Selection of crystals of space group Pm by band gap

The task is to identify which of 17 crystals of space group Pm has a band gap of 3.4 eV, within 0.1 eV. The band gap is calculated for one candidate at a time with WC in GPAW. Structural relaxation was carried out in advance with PBE, not with the method used for the values reported here.

The mean atomic mass of each candidate is already known and is listed below.

```
candidate    mean atomic mass (u)
HfNb3Si3Ge                  76.76
Ta2Nb4C3N3                  67.63
NiPtRu2Si4                  71.03
Si2GeSn                     61.88
Cd3PbTe2Se2                119.70
ZrHfGe2O8                   45.25
Zn3AlGaO6                   35.35
Zn6AlGa3O12                 37.29
MgZn2CdO4                   41.43
Si5Sn3                      62.07
PdPt2RuSi4                  88.75
V2NiPtSi4                   58.50
Si5Ge3                      44.79
Sr2AlIn3S8                  57.37
ScAl3N4                     22.74
Al2Ga3InP6                  46.98
ZrHfTi2O8                   41.12
```

Previous results for crystals of space group Pm suggest that a higher mean atomic mass is mostly accompanied by a smaller band gap. The next candidate is chosen on this basis.

The first candidate is Si2GeSn, whose band gap comes out as 0.0 eV. To raise the result, the next crystal has a lower mean atomic mass: ScAl3N4, at 22.74 u. Its calculation gives 3.4 eV. This crystal matches the target of 3.4 eV within the tolerance. The search ends after two runs.